Among 14 crystals that contain aluminium, which reaches a formation energy of -2.9868 eV/atom to within 0.1000 eV/atom? Calculations with SIESTA at the PBE level, one crystal at a time, decide it.

The volume per atom of each candidate is known from earlier calculations and listed below.

| candidate | structure | volume per atom (Å³) |
|---|---|---|
| AlGaInAs3 | P3m1 | 26.058 |
| Al3Ga2InP5N | Cm | 20.031 |
| ZrAl2Ru3 | P-3m1 | 15.014 |
| TiAl8Pt3 | C222 | 17.030 |
| InAlSb2 | R3m | 33.398 |
| Al2O3 | R-3c | 8.801 |
| TiAl2 | Cmmm | 16.008 |
| InAlN2 | R-3m | 10.872 |
| TaAlO4 | I4_1/a | 9.839 |
| Al2Ga4AsN5 | P3m1 | 13.782 |
| Al6Ir | I4/mmm | 15.858 |
| Al3As2P | Imm2 | 22.822 |
| Al3RhRu2 | P-3m1 | 13.610 |
| AlGaInSb3 | P3m1 | 32.641 |

Among crystals that contain aluminium, a larger volume per atom has mostly gone with a higher formation energy in earlier results. The choice follows this.

1. For InAlN2, the first candidate, the result is -0.4629 eV/atom.
2. Since the value is too high, we pick Al2O3 with its smaller volume per atom (8.801 Å³) and obtain -2.9815 eV/atom.

This lies close enough to the target of -2.9868 eV/atom, which makes this crystal the answer.